## How to find the share of I replaced by Se that gives BaI2 (P-62m) a wanted gap between filled and empty levels

Our question is simple to state: what share of I replaced by Se brings the gap between filled and empty levels of BaI2 (P-62m) to 0.54 eV, to within 0.04 eV? Calculations with PBE in SIESTA will tell us. Runs are available at 0, 5.56, 8.33 and 16.67 % and at no other settings.

We start at 5.56 % and get 0.64 eV. That is too high. With one run we cannot yet tell which way to go, so we try 0 % next and get 3.43 eV.

That was the wrong direction. Turning around, we try 16.67 % and get 0.38 eV. The runs at 5.56 % and 16.67 % fall on either side of the target. We therefore try 8.33 %, which lies between them, and get 0.54 eV. This result is close enough to the target, so the search stops after four runs.